# MoTeS (single layer): adjusting the biaxial strain in its plane to match a given mean nearest-neighbour distance

In this exercise we ask at which biaxial strain in its plane the mean nearest-neighbour distance of MoTeS (single layer) reaches 2.5660 Å, within 0.0030 Å. We answer it with Stillinger-Weber calculations in LAMMPS 22 Jul 2025. Only the settings -1.5, 0, +1.5 and +3 % are open to us, so we work with these.

At 0 %, the first calculation gives 2.5296 Å.
So far the result is too low. Here it helps that stretching a crystal usually moves its atoms apart. Following that, we move to +1.5 %, which gives 2.5481 Å.
A straight line through the last two runs reaches the target at about +3.0 %. The nearest available setting is +3 %, and it gives 2.5663 Å.
This meets the target of 2.5660 Å within the tolerance, which took three runs in all.